Search over biaxial strain in the (010) plane for a target mean nearest-neighbour distance of NaMnO2 (P2/c)

The question addressed is at which biaxial strain in the (010) plane the mean nearest-neighbour distance of NaMnO2 (P2/c) reaches 2.048 Å, within 0.001 Å. This is answered by SevenNet-l3i5+D3(BJ) calculations in SevenNet. The choice of setting is confined to -2.4, -1.6, -0.8 and 0 %, as runs cannot be performed anywhere else.

A first run was made at 0 %, giving 2.057 Å. The result so far is too high. Given that stretching a crystal usually moves its atoms apart, the appropriate next setting is -0.8 %, and the value obtained with it is 2.054 Å.

Drawing a straight line through the last two results gives about -2.40 % for the target. At -2.4 %, the nearest setting available, 2.048 Å was found. With 2.048 Å at -2.4 %, the target is reached within the tolerance after three runs.